# Search for the biaxial strain in the (001) plane that gives Cr2GaAuO4 (C2/m) the wanted in-plane stress

Calculations with SevenNet-0 (SevenNet) were used to establish which biaxial strain in the (001) plane brings the in-plane stress of Cr2GaAuO4 (C2/m) to −5.2 GPa, with a tolerance of 0.5 GPa. At -2, -1, +1 and +2 %, and at no other setting, runs could be performed.

At +1 %, the initial value is 2.3 GPa. So far the result is too high, and more stretching needs more tensile stress. The search therefore moves to −2 %, where the value is −5.0 GPa. Since this is within the tolerance, no further runs are needed, and the search is complete after two runs.